**Search for the pressure that gives HfSnPb2O6 (P4/mmm) a target change in volume per atom**

At which pressure does HfSnPb2O6 (P4/mmm) have a change in volume per atom of −6.95 %? A deviation of up to 0.30 % is accepted. The search uses revTPSS calculations run in VASP. No runs can be made at settings other than 5, 10, 15 and 20 GPa.

At 5 GPa, the first run gives −2.68 %. Run 1 used the outermost setting. The value was above the target. Settings past this end do not exist. The search therefore continues inward with 15 GPa. This run gives −7.07 %. The tolerance is met. The search concludes with two runs in total.